Searching crystals that contain calcium for a chosen longitudinal speed of sound

The task is to find which of 8 crystals that contain calcium comes to a longitudinal speed of sound of 6.7 km/s, allowing 0.2 km/s. The candidates are calculated with PBEsol in VASP, one at a time. For every candidate, the mean atomic mass is already available, as shown below.

```
candidate         structure  mean atomic mass (u)
CaTiO3     cubic perovskite                    27
CaMg2PN              P4/mmm                    27
CaCu5                P6/mmm                    60
CaScSiH               P-6m2                    29
CaPbO2                 Pmma                    70
BaCa3Sb2O              I4mm                    74
Ca2Ge          antifluorite                    51
SrCa3O4               Pm-3m                    34
```

Among crystals that contain calcium, the longitudinal speed of sound has mostly been found to decrease as the mean atomic mass becomes higher in earlier results, so this helped decide which candidate to try next.

CaCu5 is calculated first, with a result of 5.0 km/s. The value is too low. The next choice is therefore SrCa3O4, which has a lower mean atomic mass of 34 u, and its result is 7.3 km/s. Since the result is above the target, a crystal with a higher mean atomic mass is chosen next. This is Ca2Ge, whose mean atomic mass is 51 u, and it gives 5.0 km/s. At this point the search has to end. The results so far, read together with the rule we followed, point to a mean atomic mass somewhere between 34 u and 51 u, but there is no candidate left to try in that interval. Of the three runs, the one for SrCa3O4 came nearest, giving 7.3 km/s.